# Finding the biaxial strain in the (110) plane at which BaMnAsP (I4/mmm) reaches a target density

At which biaxial strain in the (110) plane does the density of BaMnAsP (I4/mmm) come to 5.54 g/cm³, within 0.01 g/cm³? This was determined from PET-OMat-S calculations in UPET. Within this study, runs can be made at -1.6, -0.8, 0, +0.8 and +1.6 % and at no other setting.

A first calculation at +1.6 % results in 5.48 g/cm³. At this stage the result was too low. It is known that stretching a crystal usually lowers its density, so 0 % was chosen next, giving 5.60 g/cm³.

The linear estimate from the last two runs is about +0.80 %. Choosing the nearest setting, +0.8 %, gives 5.54 g/cm³. The result agrees with the target of 5.54 g/cm³ within the tolerance, so the search stopped here.